This search examines 13 crystals that contain phosphorus for a band gap of 0.555 eV, with a tolerance of 0.080 eV. Each candidate is calculated individually with MS2, using GPAW 26.7.0. The geometries were taken from an earlier relaxation with PBEsol.

The mean atomic mass of each candidate is already known and is listed below.

| candidate | mean atomic mass (u) |
|---|---|
| AlGa2P3 (Cc) | 43.2 |
| Al2In3BSb3P3 (P31m) | 72.3 |
| Al8As5P3 (Pm) | 42.7 |
| Li4Mg4AsP3 (P-43m) | 24.4 |
| GaAlP2 (P3m1) | 39.7 |
| Al3SbAsP (P3m1) | 51.4 |
| Al3SbP2 (P3m1) | 44.1 |
| TaP (I4_1md) | 106.0 |
| In2AsP (Pm) | 83.9 |
| Ga3SbAsP (P3m1) | 72.8 |
| InBSbP (P3m1) | 69.6 |
| Li4Cu4As3P (Amm2) | 44.8 |
| In3SbAsP (P3m1) | 95.4 |

Since earlier results for crystals that contain phosphorus show a smaller band gap mostly where the mean atomic mass is higher, the candidates are chosen with this in view. The first calculation, for Ga3SbAsP, gives 0.000 eV. Since the result is too low, the search moves to a lower mean atomic mass. The candidate Al3SbAsP, whose mean atomic mass is 51.4 u, gives 0.822 eV. This is too high, so a crystal with a higher mean atomic mass is taken next. The choice is InBSbP, with a mean atomic mass of 69.6 u, and it gives 0.527 eV. This result matches the target within the tolerance, so the crystal is the one being looked for. The search required three runs.